To find a crystal among 12 crystals that contain indium whose maximum zone-centre phonon frequency without LO shift equals 444 cm⁻¹ within 10 cm⁻¹, we calculated the maximum zone-centre phonon frequency without LO shift candidate by candidate using SevenNet-0 in SevenNet.

The candidates and their mean nearest-neighbour distance, taken from earlier calculations, are summarised in the following table.

| candidate | structure | mean nearest-neighbour distance (Å) |
|---|---|---|
| AlInCd2O5 | P6_3/mmc | 2.126 |
| ScInO3 | R32 | 2.121 |
| Y6ScInN8 | C2/m | 2.398 |
| InCuO | Aem2 | 1.998 |
| In2PN | P3m1 | 2.288 |
| InPd | CsCl type | 2.865 |
| CeIn2PbO6 | R32 | 2.185 |
| GaIn5As2N4 | P31m | 2.219 |
| Ga2In3As2P3 | R3m | 2.528 |
| Sr2InAgO4 | P4/mmm | 2.222 |
| In3SbAsN | P3m1 | 2.461 |
| CaInAsO | P6_3mc | 2.310 |

For crystals that contain indium, a larger mean nearest-neighbour distance has mostly been found alongside a lower maximum zone-centre phonon frequency without LO shift in earlier results, which informed the order in which candidates were examined. The search started with In2PN, whose maximum zone-centre phonon frequency without LO shift comes out as 408 cm⁻¹. As the value lies below the target, the search continued with GaIn5As2N4, which has a smaller mean nearest-neighbour distance of 2.219 Å and gives 439 cm⁻¹. Its value matches the target of 444 cm⁻¹ within the tolerance, so this is the crystal that was sought.